## Strain along [110] under uniaxial stress as a means of adjusting the density of Al10CuPt4 (I4/mmm)

The aim was to find the strain along [110] under uniaxial stress that brings the density of Al10CuPt4 (I4/mmm) to 7.146 g/cm³, within 0.005 g/cm³. The calculations used PBE in VASP. Only the settings -2.4, -1.2, 0, +1.2 and +2.4 % can be computed.

The first run, at -2.4 %, gave 7.195 g/cm³.

So far the result is too high. It is known that stretching a crystal usually lowers its density. The search therefore moves to 0 %. There the value is 7.146 g/cm³. This meets the tolerance. In total, the search required two runs.